# Which biaxial strain in the (001) plane gives KY2CuS4 (Cmcm) the strain normal to the plane we want?

For KY2CuS4 (Cmcm), the aim is a strain normal to the plane of -0.335 %, within 0.070 %. The question is what biaxial strain in the (001) plane gets there, and PET-OMAD-S+D3(BJ) calculations in UPET 0.3.1 answer it. Runs are possible at -1, -0.5, +0.5 and +1 %, and at no other settings.

To begin with, a calculation at -0.5 % yields 0.350 %. It is well established that a crystal that is stretched in a plane usually gets thinner across it. Given that the current value is too high, +1 % is the natural next choice, and it yields -0.681 %.

By a linear estimate from the last two runs, the target lies near +0.50 %. The run at +0.5 %, the nearest setting available, gives -0.342 %. That meets the target within the tolerance, so no further runs are needed.